Among 14 crystals that contain nitrogen, one is sought whose density is 9.625 g/cm³ within 0.300 g/cm³. Calculations with PBEsol in the unnamed plane-wave code are run on one candidate after another. For guidance, here is the known mean atomic mass of each candidate.

```
candidate    structure  mean atomic mass (u)
V2InN         P6_3/mmc                 57.68
Ga6P5N              Cm                 48.93
AlGa5As3N3          Pm                 53.53
InAlN2           P-4m2                 42.45
Zr5HfAl2N2        Amm2                 71.66
Zr2TaVC2N2          Pm                 58.30
AsNO        I2_12_12_1                 34.98
HfTaCN             R3m                 96.36
TiSiN2O             Cc                 23.99
HfMo3N4          P-6m2                 65.30
In8As4PN3          R3m                 80.70
TaNb5CN5          P3m1                 60.63
TaNF              Cmmm                 71.32
Hf2NbN            Cmmm                115.97
```

In earlier results for crystals that contain nitrogen, the density was mostly higher where the mean atomic mass was higher. This helps decide which candidate to try. The search opens with Hf2NbN, whose density is 12.011 g/cm³. Since the result is too high, we turn to HfTaCN, which has a lower mean atomic mass (96.36 u). It gives 14.235 g/cm³. With HfTaCN the result moved further from the target, so the mean atomic mass is only a rough guide. We continue. Since the result is too high, we turn to TaNb5CN5, which has a lower mean atomic mass (60.63 u). It gives 9.493 g/cm³. Found it after three runs. The search ends.